This section looks for a crystal among 16 crystals that contain titanium whose density is 6.847 g/cm³, within 0.200 g/cm³. Candidates are calculated one after another with AM05 in SIESTA.

Already available for all candidates is the mean atomic mass, given in this table.

```
candidate          mean atomic mass (u)
TiMo (Cmmm)                        71.9
Ti2TaN3 (Immm)                     53.1
SrTiO3 (R3m)                       36.7
TiNbN2 (C2/m)                      42.2
Ti2SnO6 (C2)                       34.5
Ti3VWC5 (R3m)                      43.8
TiCo (WC type)                     53.4
KLaTi2O6 (I-42m)                   37.0
ZrHfTi2N4 (P2/m)                   52.7
TiNbC (P3m1)                       50.9
MgTi2O5 (Cmc2_1)                   25.0
TiAlBi2O6 (Amm2)                   58.9
HfTi2NbN4 (P2/m)                   52.9
TiTa3N2 (P3m1)                    103.1
Ti3V3Si2C4 (P3m1)                  33.4
TiMoN2 (P3m1)                      43.0
```

The choice of candidates follows a pattern seen in earlier results for crystals that contain titanium: a higher mean atomic mass mostly comes with a higher density. The first candidate is TiTa3N2, and its density comes out as 13.296 g/cm³. That is too high, so a crystal with a lower mean atomic mass comes next: TiCo, with 53.4 u. It gives 6.838 g/cm³. This is the crystal that was looked for, so the search ends here.